At which biaxial strain in the (111) plane does the density of CdSe (zinc blende) reach 5.587 g/cm³, within 0.007 g/cm³? Calculations with LDA in SIESTA 5.4.2 answer this. Only the values 0, +0.8, +1.6 and +2.4 % can be sampled in the calculations.

The search begins at +0.8 %, which gives 5.681 g/cm³. The value is too high at this point. We moved to +2.4 %, since stretching a crystal usually lowers its density. The new value is 5.591 g/cm³. The value is within the tolerance. No further runs are needed. The search took two runs.